The task is to find the pressure at which the change in volume per atom of SnSb2Te4 (R-3m) reaches -3.310 %, within 0.400 %. We answer it with rev-vdW-DF2 calculations in VASP 6.6.1. Here the available settings are 1.5, 3, 4.5 and 6 GPa, and results exist for no others.

Starting at 4.5 GPa, the result is -8.587 %. This is too low, and with a single run it is not clear which way to go, so a second run is made at 6 GPa. It gives -10.622 %. A straight line through the last two runs reaches the target at about 0.6 GPa. The nearest available setting is 1.5 GPa, which gives -3.514 %. This is within the tolerance, so the search ends here after three runs.